We look for a crystal with a volume per atom of 25.7 Å³, give or take 0.4 Å³, among 14 crystals of space group P2/m that contain sulfur. The calculations use PET-OMAD-S in UPET and are done for one candidate at a time. For each candidate, the mean atomic mass is known in advance. It is listed here.

| candidate | mean atomic mass (u) |
|---|---|
| Pb8Se5S3 | 134.29 |
| Mg2ZnCu3S6 | 41.42 |
| NaScTeS | 56.90 |
| Ge8Se5S3 | 67.00 |
| MgSnPb4Se4S2 | 112.65 |
| Cd2Sn4Se3S3 | 86.06 |
| Li2ScTaS4 | 46.00 |
| Mg2ZnCd3S6 | 53.63 |
| PtSnS4 | 73.67 |
| TaVS5 | 56.03 |
| Cd8Se5S3 | 86.89 |
| SnPbSeS | 109.24 |
| PtSnTe2S2 | 105.52 |
| Mg2ZnGe3S6 | 43.69 |

Among crystals of space group P2/m that contain sulfur, a higher mean atomic mass mostly goes with a larger volume per atom, according to earlier results. This helps us choose the next candidate.

For the first candidate, Pb8Se5S3, we obtain a volume per atom of 27.4 Å³.

Too high. We therefore choose MgSnPb4Se4S2, whose mean atomic mass is lower (112.65 u), and find 25.8 Å³.

That matches the target of 25.7 Å³, and the search is complete.